**Selection by effective electron mass from crystals of space group Cm**

Which of 12 crystals of space group Cm has an effective electron mass of 1.25 mₑ, within 0.04 mₑ? Effective electron mass is calculated for one candidate at a time with PBEsol in VASP. The minimum direct gap of each candidate is known from earlier calculations:

```
candidate	minimum direct gap (eV)
Si5SnC6	1.158
AlGa2SbP2	0.799
YScIn2N4	1.280
YSc3B2N6	2.277
K4AgAuSbP	1.103
AlGaIn3As3P2	0.395
Sc3Ga2InN6	1.389
YAl2Ga2InN6	1.665
In2Sb2Te3S3	0.682
Zr3Hf3N4O6	2.945
Sc4Al3N7	1.180
Mg2MoSiO7	2.614
```

The choice of the next candidate follows a trend seen in earlier results for crystals of space group Cm: a larger minimum direct gap mostly comes with a larger effective electron mass.

For Mg2MoSiO7, the first candidate, the calculation gives 3.96 mₑ.

This is too high, so a crystal with a smaller minimum direct gap is next: In2Sb2Te3S3, with 0.682 eV. It gives 0.27 mₑ.

Linear estimate from the last two results: minimum direct gap ≈ 1.195 eV. Nearest remaining candidate: Sc4Al3N7 (1.180 eV), result 0.34 mₑ.

Below target. A candidate with a larger minimum direct gap is taken: YAl2Ga2InN6, minimum direct gap = 1.665 eV, giving 0.35 mₑ.

The result falls short of the target. The next choice, YSc3B2N6, has a larger minimum direct gap of 2.277 eV and gives 1.27 mₑ.

The crystal sought has been found, after five runs.